Suppose we need an effective hole mass of 4.179 mₑ, within 0.060 mₑ, and have 11 crystals of three elements to choose from. Using TPSS in VASP, we calculate the effective hole mass of one candidate after another.

The table below lists the band gap of every candidate, taken from earlier calculations.

```
candidate         band gap (eV)
Hf3Si3N8 (R3)             2.822
CaZn3O4 (I-42m)           1.523
Hf2SeN2 (P-3m1)           0.655
TiSi2C3 (P6_3mc)          1.085
AlGaO3 (C2/m)             3.389
Sc5InN6 (P-6m2)           1.170
AlPN2 (R3m)               0.386
ScInN2 (P-4m2)            1.154
Sc5AlN6 (R32)             0.723
Al2TeS2 (I4_1md)          2.846
KGeSb (P6_3mc)            0.404
```

For crystals of three elements, earlier results suggest that the effective hole mass is mostly larger when the band gap is larger. We let this guide the search. Starting with AlPN2, we get an effective hole mass of 0.422 mₑ. Too low. We pick a crystal with a larger band gap, AlGaO3 (3.389 eV), and get 4.155 mₑ. This is the crystal we were looking for.